At which share of P replaced by Sb does the bulk modulus of InP (zinc blende) come to 42.8 GPa, within 1.0 GPa? We answer this with calculations using PBEsol in VASP 6.6.1. The settings available for the runs were 0, 25, 50, 75 and 100 %, and no others.

Starting with 75 %, we get 47.4 GPa. Since the value is too high and one run leaves the direction open, we add a run at 100 %, giving 42.6 GPa. Since the result now agrees with the target within the tolerance, no further runs are needed.